**Finding a specified formation energy among crystals of space group P4mm**

The question is which of 13 crystals of space group P4mm has a formation energy of 0.577 eV/atom, within 0.100 eV/atom. We calculate the formation energy for one candidate at a time, with PBEsol in VASP.

The following table gives, for each candidate, the mean nearest-neighbour distance as found in earlier calculations.

| candidate | mean nearest-neighbour distance (Å) |
|---|---|
| Mg2ZnCuO4 | 2.0917 |
| BaCa2AsP | 2.8427 |
| CoPtIrRu | 2.5895 |
| ZrHfGe2O6 | 2.0440 |
| Sr2ZrPbO6 | 2.1860 |
| Nb3Mo3CN5 | 2.1513 |
| W3MoSe12 | 2.3428 |
| YSc4AlN6 | 2.1461 |
| Mn2Fe2CoNi | 2.3857 |
| MnCdFePb | 2.8129 |
| CdFeCoPb | 2.7294 |
| ZnCo3Au3Pd | 2.6482 |
| Mn2Cu2PbAs | 2.5941 |

Previous results for crystals of space group P4mm suggest a rule we can use here: a larger mean nearest-neighbour distance mostly comes with a higher formation energy. We pick candidates accordingly.

For W3MoSe12, the first candidate, the formation energy is 0.220 eV/atom. Too low. The next candidate should have a larger mean nearest-neighbour distance, so we take CoPtIrRu, whose mean nearest-neighbour distance is 2.5895 Å. Result: 0.033 eV/atom. Against expectation, the value for CoPtIrRu moved away from the target. We keep in mind that the mean nearest-neighbour distance is only a rough guide and carry on. Since we are below the target, we move to a larger mean nearest-neighbour distance. CdFeCoPb, at 2.7294 Å, gives 0.520 eV/atom. Hence this crystal is the one we set out to find, and the search ends.